### Dependence of the minimum direct gap of Mg2SiO4 (P-3m1) on the strain along [0001] under uniaxial stress

The aim here is to find the strain along [0001] under uniaxial stress that gives Mg2SiO4 (P-3m1) a minimum direct gap of 4.90 eV within 0.01 eV. All calculations were done with LDA in VASP 6.6.1. Only -1, 0, +1 and +2 % can be used as settings.

The first run, at +2 %, gives 4.74 eV.

The value from the first run, taken at an end of the range, was too low. The settings left to try all lie on the same side of it. Of these, 0 % is next, with a result of 4.90 eV. That is close enough to the target of 4.90 eV, and no further runs were needed.